The question is at which biaxial strain in the (110) plane the band gap of Si (diamond) comes to 0.314 eV to within 0.009 eV. It is answered by calculations with PBEsol in SIESTA. Calculations can be carried out at the following settings only: 0, +0.75, +1.5 and +2.25 %.

An initial run at 0 % returns 0.493 eV.
The first run used an end setting of the range and its result was too high, so only settings on one side remain. The next is +1.5 %, which gives 0.369 eV.
On a linear estimate the target lies at about +2.17 %. Of the settings available, +2.25 % is nearest. It gives 0.320 eV.
The value is within the tolerance, which ends the search after three runs.

The following table lists the runs in full, in the order in which they were done.

```
strain (%)  band gap (eV)
0                   0.493
1.5                 0.369
2.25                0.320
```